# The biaxial strain in the (110) plane at which Na4MgAu (I422) reaches the density I was after

Using MACE-MPA-0 in MACE, I looked for the biaxial strain in the (110) plane at which the density of Na4MgAu (I422) equals 3.05 g/cm³ to within 0.01 g/cm³. The settings available to me were limited to -1.5, 0, +1.5 and +3 %.

I began with 0 %, which gives 2.98 g/cm³.

So far the value was too low. It is well established that stretching a crystal usually lowers its density, so the next setting to try was -1.5 %, and it gave 3.05 g/cm³.

This is within the tolerance, so the search is over.